Searching over strain along [111] under uniaxial stress for a target volume per atom in AlN (rock salt)

Our question: at what strain along [111] under uniaxial stress does the volume per atom of AlN (rock salt) reach 8.36 Å³, within 0.01 Å³? We answer it with PBE+D3 calculations in VASP. Keep in mind that we cannot pick any setting we like. Runs exist for -1, 0, +1 and +2 % and nothing else.

First try: 0 %. This gives 8.28 Å³. So far the value is too low. Since stretching a crystal usually gives it more volume, the search moves to +2 %. That run gives 8.43 Å³.

A linear estimate gives about +1.1 %. We pick +1 %, the closest available setting. The run gives 8.36 Å³. This is close enough to the target of 8.36 Å³. We stop here.